Finding the pressure that gives MgSn5O6 (Cm) a chosen lattice parameter b

The aim is to set the pressure so that MgSn5O6 (Cm) reaches a lattice parameter b of 5.370 Å, to within 0.007 Å. Calculations with PBE+D3(BJ) in VASP are used for this. The available settings are 0, 3, 6 and 9 GPa. No others can be run.

A first calculation at 0 GPa gives 5.433 Å. So far the value is too high. Since pressure usually shortens the lattice parameters, the search moves to 6 GPa. The result is 5.328 Å.

From the last two runs, a linear estimate gives roughly 3.6 GPa. The closest setting we can use is 3 GPa. There the value is 5.374 Å. The target is met, so the search finishes.